### Tuning the minimum optical phonon frequency of MoSiC2 (P-4m2) by pressure

Which pressure gives MoSiC2 (P-4m2) a minimum optical phonon frequency of 188.9 cm⁻¹, within 0.5 cm⁻¹? This is determined with PBEsol in VASP. The settings open to calculation are 0, 2.5, 5 and 7.5 GPa, and no others.

Starting at 0 GPa gives 195.3 cm⁻¹. The result of the first run, made at an end of the range, is too high. Only settings on one side are left, and 5 GPa comes next, giving 189.2 cm⁻¹. That is close enough to the target, so the search stops here.